Crystals that contain oxygen with a prescribed band gap

The target is a band gap of 0.406 eV, within 0.090 eV, among 11 crystals that contain oxygen. Each candidate is calculated in turn with PBEsol, using GPAW 26.7.0.

From earlier calculations, the formation energy of every candidate is already known:

| candidate | structure | formation energy (eV/atom) |
|---|---|---|
| Sr2CaMoO6 | Fm-3m | -2.685 |
| Ir3WO8 | R-3 | -1.125 |
| K3TaNb2O9 | Cmmm | -2.648 |
| Ge3SnO8 | Pmmm | -1.710 |
| ScInSi2O7 | C2/c | -2.737 |
| MnCd2O4 | I4/mmm | -1.182 |
| GeSnCO | R3m | -0.004 |
| TiSi2Ge4SnO16 | Pmm2 | -2.112 |
| MgCdGe2O6 | Pmn2_1 | -1.786 |
| Na2TaNbO6 | R-3 | -2.624 |
| Ba2NiPtO6 | P3m1 | -1.660 |

Within crystals that contain oxygen, earlier results link a higher formation energy to a smaller band gap in most cases, which guides the choice of candidates. For ScInSi2O7, the first candidate, the calculation gives 3.576 eV. Since the result exceeds the target, GeSnCO follows, its formation energy being higher at -0.004 eV/atom. The result is 0.368 eV. This crystal matches the target of 0.406 eV and is the one that was looked for. The search ends after two runs.